### Picking out one of the crystals that contain titanium by its mean nearest-neighbour distance

Out of 10 crystals that contain titanium, which one has a mean nearest-neighbour distance of 2.122 Å within 0.020 Å? Candidates are calculated one at a time with SevenNet-l3i5 in SevenNet to answer this. The table below gives the mean atomic mass of each candidate, which is already available.

```
candidate          mean atomic mass (u)
Zr2TiO6 (I4/mmm)                     36
Ca2TiPbO6 (Amm2)                     43
Ti2Pd3 (Cmcm)                        83
TiSiGe (F222)                        50
Sr2TiSnO6 (Fm-3m)                    44
TiAl2Mo (Amm2)                       49
ZrTi3O8 (Cmmm)                       30
TiAl9Ni2Pt3 (R3)                     66
ZrTiS4 (P2_1/m)                      45
Hf3Ti2W3C4 (P3m1)                   103
```

The choice of candidates is guided by earlier results for crystals that contain titanium, in which a higher mean atomic mass has mostly gone together with a larger mean nearest-neighbour distance. First up is Ti2Pd3, with a result of 2.645 Å. That is too high, so the next candidate should have a mean atomic mass that is lower: Zr2TiO6, with 36 u. It gives 2.177 Å. The last two results, joined by a straight line, suggest a mean atomic mass of about 30 u. That makes ZrTi3O8 the next choice, with 30 u, and it returns 2.098 Å. Unfortunately this one ends without a hit. Every result so far, read together with the rule that steered the search, points to a mean atomic mass between 30 u and 36 u, and none of the candidates we haven't tried yet lies in that range. For the record, ZrTi3O8 came closest to 2.122 Å with 2.098 Å.